You vary the biaxial strain in the (11-20) plane for ZnS (P6_3mc) until its volume per atom comes to 20.126 Å³ within 0.030 Å³. The calculations run in SIESTA with vdW-DF-C09. You can run the calculation only at -0.8, 0, +0.8 and +1.6 %.

The search begins at 0 %, which gives 19.762 Å³.
So far the result is too low. We know that stretching a crystal usually gives it more volume. This tells us which side to search, and the next run uses +0.8 %, which gives 19.907 Å³.
From a linear estimate, the target lies at about +2.01 %. You run the nearest setting, +1.6 %, which gives 20.108 Å³.
The value is within the tolerance, and the search ends after three runs.